The task is to identify which of 13 crystals of space group C2 has a Young's modulus within 7.0 GPa of 129.3 GPa, calculating the Young's modulus with SevenNet-0 in SevenNet 0.13.0 for one candidate at a time. Earlier calculations give the volume per atom of each candidate, listed below.

```
candidate,volume per atom (Å³)
TiNbSi2Ge2,15.49
TiHg4GeSe8,28.88
Hf2Si3Ge,16.48
Ta2Si3Ge,15.27
Sr5Zr3Si8,23.89
ZrSi3Ge2N8,11.30
HfCoNiSi2,13.52
Mg10GeBi,22.90
LaYTa2O8,13.37
Al8Cu3Rh,15.05
Y2Sc2AlInN6,12.45
Y2TaNbO8,12.71
ZnCd6Hg3Te8Se2,34.49
```

Earlier results show a trend for crystals of space group C2. Those whose volume per atom is larger mostly have a lower Young's modulus, and this guides the selection.

1. We start with Al8Cu3Rh: 17.3 GPa.
2. The result falls short of the target. Moving to a smaller volume per atom, we take ZrSi3Ge2N8 (11.30 Å³), which gives 190.9 GPa.
3. Joining the last two results by a straight line gives a volume per atom of roughly 12.63 Å³. Among those left, Y2TaNbO8 is nearest at 12.71 Å³. It yields 154.0 GPa.
4. A linear estimate from the last two results points to a volume per atom near 13.65 Å³. The closest remaining candidate is HfCoNiSi2, at 13.52 Å³, with 125.2 GPa.

This crystal fits the requirement within the tolerance, which completes the search after four runs.